The thickness of a film with (010) faces is sought at which the surface energy of LiTaO3 (Cmcm) comes to 2.671 J/m², to within 0.004 J/m². Runs use MACE-MPA-0 with MACE. The answer is limited to the computed settings, which are 3.8, 7.5, 11.3 and 15 Å.

First run: 15 Å, giving 2.660 J/m². A value below the target at the end of the range leaves only one direction open. The run with 7.5 Å comes next and gives 2.672 J/m². This value is close enough to 2.671 J/m², so no further runs are needed. Total: two runs.